Biaxial strain in the (001) plane and the minimum direct gap of GaCuS2 (I-42d)

We seek the biaxial strain in the (001) plane that brings the minimum direct gap of GaCuS2 (I-42d) to 0.88 eV, within 0.01 eV, using PBEsol calculations in the unnamed plane-wave code. Only the settings -1.5, -0.75, 0, +0.75 and +1.5 % are available for calculation.

The first run is at +1.5 % and gives 0.73 eV.
Since the first run already sat at an end of the range and came out too low, every remaining candidate lies on one side of it. Next: +0.75 %. Result: 0.77 eV.
By a straight line through the last two points, the target lies at about -1.31 %. Next run at -1.5 %, the nearest possible setting, gives 0.88 eV.
This is within the tolerance, and the search ends.